Target: volume per atom of TaV2MoSe6 (R3) equal to 20.49 Å³, tolerance 0.02 Å³. Variable: biaxial strain in the (0001) plane. Method: SevenNet-0. Program: SevenNet. Runs are available only at the following settings: 0, +0.75, +1.5 and +2.25 %.

Starting at 0 %, the result is 20.37 Å³. As stretching a crystal usually gives it more volume, a value that is too low indicates on which side to continue. The next run uses +1.5 % and yields 20.59 Å³. A straight line through the two most recent results crosses the target at approximately +0.82 %. Calculated at +0.75 %: 20.48 Å³. This value lies within the tolerance around the target of 20.49 Å³, so the search stops here.